The question is which of 9 crystals that contain nitrogen has a band gap of 6.529 eV, within 0.200 eV. The band gap is calculated for one candidate at a time with G0W0@r2SCAN in VASP 6.6.1. All calculations use structures relaxed beforehand with r2SCAN. The mean atomic mass of each candidate is already known and is listed in the following table.

```
candidate   structure  mean atomic mass (u)
AlGa4In3N8         Pm                 47.65
ZnWN2        P6_3/mmc                 69.31
GaAl3N4         P-43m                 25.84
MgZnW2N4         Imm2                 64.17
Al4PN3          Pm-3m                 22.62
CuBC4N4         P-43m                 17.84
Ti2CN4          P-3m1                 23.40
MgCN2            R-3m                 16.08
Zr2CN4          P-3m1                 35.78
```

Within crystals that contain nitrogen, those with a higher mean atomic mass have in earlier results mostly shown a smaller band gap. The next candidate is chosen with this in mind.

1. The first candidate is Ti2CN4, whose band gap comes out as 1.812 eV.
2. The value lies below the target. Choosing a lower mean atomic mass, the next candidate is CuBC4N4 at 17.84 u, giving 5.166 eV.
3. Too low a result calls for a lower mean atomic mass. The candidate MgCN2, at 16.08 u, gives 6.511 eV.

This crystal is therefore the one sought, and the search ends.